This search looks for the share of Hg replaced by Pb that brings the density of HgSe (zinc blende) to 6.48 g/cm³ within 0.10 g/cm³. All runs use r2SCAN+rVV10+SOC in the unnamed code. Runs are possible at 0, 25, 50, 75 and 100 % only, so the answer has to be one of these settings.

With the setting at 0 %, the first result is 8.09 g/cm³.

Starting at the edge of the range produced a result that was too high. The search therefore continues on the one remaining side with 50 %, for which the calculation gives 6.98 g/cm³.

A straight line through the last two runs reaches the target at about 73 %. The nearest available setting is 75 %, which gives 6.49 g/cm³.

Here the target of 6.48 g/cm³ is met within the tolerance, after three runs in total.